Which of 14 crystals that contain cadmium reaches a minimum direct gap of 1.425 eV, within 0.090 eV, is settled by calculation. With HSE06@PBE in GPAW, the candidates are treated one at a time. Before these calculations were made, the structures were relaxed with PBE, a different method.

The table below gives the mean atomic mass of each candidate, which is known beforehand.

```
candidate           mean atomic mass (u)
BeCdTeSe (P3m1)                       82
La2CdP2Te (P-6m2)                     97
In2CdTe4 (I-4)                       122
CaCdSn2O6 (R3)                        49
Cd2TeSe (P-4m2)                      108
MgZnCd2Se4 (Pm)                       79
Zn2CdTe3 (P3m1)                      104
CdS (zinc blende)                     72
Mg3Cd3Te5Se (P3m1)                    94
Al6Cd4SO12 (I-43m)                    36
Ga2CdS4 (I-4)                         54
Zn2CdO3 (I-4m2)                       49
CdPdO2 (Pmna)                         63
Zn3CdO4 (P-4m2)                       47
```

For crystals that contain cadmium, previous results indicate that the mean atomic mass and the minimum direct gap tend to move in opposite directions, those with a higher mean atomic mass mostly having a smaller minimum direct gap. We use this to pick candidates.

The search starts with Al6Cd4SO12. Its minimum direct gap is 4.324 eV.

Too high. Following the rule of thumb, we choose In2CdTe4, whose mean atomic mass of 122 u is higher, and find 1.399 eV.

This is the crystal we sought: In2CdTe4, with 1.399 eV, found after two runs.